At which biaxial strain in the (111) plane does the mean nearest-neighbour distance of CsPbBr3 (cubic perovskite) come to 3.190 Å, within 0.001 Å? This is answered with calculations in VASP, using SCAN. The available settings are limited to -2, -1, 0, +1 and +2 %.

The first setting tried is 0 %. The calculation gives 3.203 Å.

The last value was too high. It is known that stretching a crystal usually moves its atoms apart. We therefore try −1 %. With this setting the result is 3.190 Å.

This value is close enough to 3.190 Å. The search ends after two runs.